Looking through crystals of space group R3m for a given elastic constant C12

Out of 14 crystals of space group R3m, we look for one with an elastic constant C12 of 109 GPa, within 1 GPa, and compute the elastic constant C12 one candidate at a time with PBE+D3(BJ) in CP2K.

Earlier calculations already give the volume per atom of each candidate, so we list them here.

| candidate | volume per atom (Å³) |
|---|---|
| InAlSb2 | 32.14 |
| Al2AsP | 21.52 |
| GaInSbP | 27.54 |
| GePbP2 | 27.35 |
| ZnSiN2 | 10.58 |
| LiAlSe2 | 22.43 |
| Cd2PCl | 27.87 |
| GaInSbAs | 29.07 |
| Cd2SeS | 27.06 |
| AlBSbAs | 20.93 |
| Zn2SeS | 21.17 |
| Al2GaInP4 | 21.58 |
| Cd2AsCl | 29.48 |
| GaInSe2 | 27.07 |

If we look at earlier results for crystals of space group R3m, a larger volume per atom mostly comes with a lower elastic constant C12. We choose the next candidate with that in mind.

We start with GePbP2, and its elastic constant C12 comes out at 21 GPa. The result is below the target, so we go for a smaller volume per atom. With ZnSiN2, at 10.58 Å³, we get 109 GPa. This crystal meets 109 GPa, and we need to look no further.